Among 12 silicon-doped crystals, one with a substitution energy of 5.3 eV, within 0.2 eV, is sought. Calculations use r2SCAN in the unnamed code, for one candidate at a time.

The change in volume per atom of each candidate is known from earlier calculations. The values are listed below.

| candidate | crystal structure | defect | change in volume (%) |
|---|---|---|---|
| Al3GaIn2N6 | P3m1 | Si-doped, cell of 36 atoms | 4.5 |
| TaNbAsP | Imm2 | Si-doped, cell of 36 atoms | -0.2 |
| InAg2BiS4 | Pmn2_1 | Si-doped, cell of 32 atoms | -1.8 |
| GaB5As6 | Cm | Si-doped, cell of 36 atoms | -0.7 |
| GaCuSe2 | P-4m2 | Si-doped, cell of 32 atoms | 0.4 |
| FeNi3 | Cu3Au type | Si-doped, cell of 32 atoms | 0.2 |
| BP | I-4m2 | Si-doped, +1.5% biaxial strain in the (001) plane, cell of 32 atoms | 1.0 |
| AlCuPt2 | P4/mmm | Si-doped, cell of 32 atoms | -0.2 |
| ZnS | P6_3mc | Si-doped, cell of 48 atoms | 0.6 |
| RuO2 | P4_2/mnm | Si-doped, cell of 24 atoms | 5.1 |
| GeS2 | Fdd2 | Si-doped, cell of 36 atoms | -0.2 |
| Ti6AlInC2 | P4/mmm | Si-doped, cell of 40 atoms | -0.6 |

Among silicon-doped crystals, earlier results link a larger change in volume per atom to a higher substitution energy in most cases. This guides the search. Si-doped FeNi3 is calculated first. It gives -0.5 eV. This is too low. So a crystal with a larger change in volume per atom is next: Si-doped RuO2, with a change in volume per atom of 5.1 %. It gives 5.2 eV. This crystal meets the target of 5.3 eV. No more candidates need testing.